This search looks for the biaxial strain in its plane at which Sb4Te3S3 (single layer) reaches a film height of 7.386 Å, within 0.010 Å. I ran the calculations with PBE in CP2K. Only the settings 0, +0.5, +1 and +2 % are open to me for calculations.

Starting point: +0.5 %, result 7.455 Å. With the value too high and only one run done, I chose 0 % as a probe. It gave 7.487 Å. From a straight line through the last two runs I expected the target near +1.58 %. The run at +2 %, the nearest setting, gave 7.364 Å. With the target between +0.5 % and +2 %, the next run was at +1 %. The result was 7.426 Å. I found no setting that gives 7.386 Å within the tolerance. The settings +1 % and +2 % are adjacent, and their results lie on either side of the target without reaching it. Of the two, +2 % comes closest with 7.364 Å. Interpolating linearly, the target would be reached at about +1.65 %.

The table below lists all runs described above in the order in which I made them.

```json
[
  {"strain (%)": 0.5, "height (Å)": 7.455},
  {"strain (%)": 0, "height (Å)": 7.487},
  {"strain (%)": 2, "height (Å)": 7.364},
  {"strain (%)": 1, "height (Å)": 7.426}
]
```